Wanted is the share of Pt replaced by Pd at which the volume per atom of Pt4Si3Ge (Pm) comes to 14.960 Å³, give or take 0.020 Å³. The answer comes from calculations with PBEsol in VASP 6.6.1. The available settings are limited to 0, 25, 50, 75 and 100 %.

A first calculation at 25 % yields 15.131 Å³. The result lies above the target. The direction is not yet known from a single run. A second run at 50 % gives 15.042 Å³.

A straight line through the last two runs reaches the target near 73 %. The nearest available setting is 75 %, which gives 14.962 Å³. This matches the target of 14.960 Å³ within the tolerance. The search stops here.